**A crystal with a chosen band gap among films with (100) faces**

You wanted to know which of the 11 films with (100) faces has a band gap of 0.514 eV, within 0.080 eV. Since the band gap has to be calculated for one candidate at a time, I ran them one after another with PBEsol in VASP.

Earlier calculations give the mean nearest-neighbour distance for every candidate, and I have collected these in the following table.

```
candidate       crystal structure                    film  mean nearest-neighbour distance (Å)
Ga3Sb2P(100)                 Imm2                   4.2 Å                               2.4077
NaNO2(100)                   Imm2                   3.5 Å                               1.5223
RuO2(100)                       –  11 Å, O at the surface                               1.9174
Li2GePbS4(100)              I-42m                   6.5 Å                               2.3521
Ga3As2P(100)                I-4m2                   7.9 Å                               2.3866
Ag3Sb(100)                   Pmmn                   9.6 Å                               2.8871
HfNiSi2(100)               Pmn2_1                   5.7 Å                               2.4272
NaZnP(100)                 P4/nmm                   6.0 Å                               2.5601
CsZr2As2(100)              I4/mmm                   4.5 Å                               2.8118
Nb3V(100)                    Pmma                   8.0 Å                               2.6058
MgPbO2(100)                P4/nmm                   8.0 Å                               2.1075
```

Among films with (100) faces, a larger mean nearest-neighbour distance has mostly gone with a smaller band gap in earlier results, which helped decide which candidate to try.

To begin with I took Ga3As2P(100), which gave 0.935 eV. Since the result was above the target, I moved to NaZnP(100), with a larger mean nearest-neighbour distance of 2.5601 Å, and got 0.464 eV. That matches 0.514 eV, so this crystal is the one the search was after.